For GaAl3N4 (Pm), we want a mean nearest-neighbour distance of 1.913 Å (within 0.001 Å) and ask which biaxial strain in the (001) plane gives it. Calculations with PBEsol in ABINIT 10.8.3 were used to find out. Our choice was restricted to the settings we could actually run, which were 0, +0.75, +1.5 and +2.25 %.

We started at 0 % and got 1.900 Å. Our current value is too low. From physics we expect that stretching a crystal usually moves its atoms apart. Following that, we chose +1.5 %, and it gave 1.909 Å.

Following a straight line through the two latest points, the target should be at roughly +2.17 %. At +2.25 %, the closest setting available, we get 1.913 Å. This meets the target of 1.913 Å within the tolerance, which ends the search.